**Matching a desired band gap within a set of crystals of space group P3m1**

Suppose we need a crystal with a band gap of 3.518 eV, within 0.080 eV, from a set of 10 crystals of space group P3m1. Calculations with HSE06@PBE in GPAW are done for one candidate after another. Before these calculations, all structures were relaxed with r2SCAN. The following table gives the known mean atomic mass for every candidate.

| candidate | mean atomic mass (u) |
|---|---|
| ZnPbS2 | 84.2 |
| Al7BN8 | 19.5 |
| ZnCd2HgS4 | 77.4 |
| Ca2AsI | 70.5 |
| Zn5SnTe6 | 100.9 |
| Al2In3BN6 | 41.1 |
| Al5InN6 | 27.8 |
| SiGeSn4O8 | 50.3 |
| Cd3HgS4 | 83.3 |
| Mg6TeSe3S2 | 47.9 |

The choice is guided by a trend seen in earlier results for crystals of space group P3m1: a higher mean atomic mass mostly comes with a smaller band gap.

For ZnCd2HgS4, the first candidate, the result is 1.579 eV. That falls short, so a crystal with a lower mean atomic mass is next. For Al2In3BN6, with a mean atomic mass of 41.1 u, we find 1.650 eV. Being below the target, this points to a lower mean atomic mass, so we try Al7BN8 at 19.5 u. It yields 5.247 eV. A straight line through the last two results puts the target at a mean atomic mass of about 29.9 u. Of the remaining candidates, Al5InN6 comes nearest with 27.8 u, and it gives 2.620 eV. Here the search comes to an end without success. According to the guiding rule and the values computed so far, the wanted crystal should have a mean atomic mass from 19.5 u to 27.8 u, but no untried candidate lies in that range. The nearest result was that of Al5InN6, 2.620 eV.